Which of 9 crystals that contain thorium has a maximum zone-centre phonon frequency without LO shift of 71 cm⁻¹, within 9 cm⁻¹? To answer this, SevenNet-0 calculations in SevenNet were run for one candidate at a time. Values of volume per atom for all candidates were available from earlier calculations and are tabulated below.

```
candidate	structure	volume per atom (Å³)
ThSbSe	P4/nmm	26.95
ThRu2Ge2	I4/mmm	18.56
ThCu2H2	P6/mmm	12.38
ThRbCuS3	Cmcm	26.72
ThY	CsCl type	32.09
Th2SbPTe2	P-4m2	28.03
ThSn3	Cu3Au type	26.96
ThCuAgS3	Cmcm	21.59
ThSbTe	P4/nmm	30.17
```

For crystals that contain thorium, earlier results indicated that the maximum zone-centre phonon frequency without LO shift was mostly lower when the volume per atom was larger. Candidates were picked on that basis.

Candidate 1, Th2SbPTe2, gave a maximum zone-centre phonon frequency without LO shift of 211 cm⁻¹.

The result lay above the target. The next candidate, ThSbTe, had a larger volume per atom (30.17 Å³) and gave 122 cm⁻¹.

From the last two points, a straight line gave about 31.40 Å³ for the volume per atom at the target. ThY, with 32.09 Å³, was nearest among those left and gave 70 cm⁻¹.

This crystal met the target, so the search stopped here.